**Search over strain along [010] under uniaxial stress for a chosen volume per atom of Fe2Ni3Ru3 (Pmmm)**

Which strain along [010] under uniaxial stress gives Fe2Ni3Ru3 (Pmmm) a volume per atom of 11.709 Å³, within 0.008 Å³? Each run is a PBEsol calculation in the unnamed plane-wave code. Calculations can be done at -2.4, -1.2, 0, +1.2 and +2.4 % only.

At 0 % the calculation gives 11.741 Å³. Current value: too high. It is known that stretching a crystal usually gives it more volume. This points to −1.2 % as the next setting, and it gives 11.705 Å³.

This meets the target within the tolerance, and no further runs are needed. An interpolation between runs gives about −1.07 % for exactly 11.709 Å³.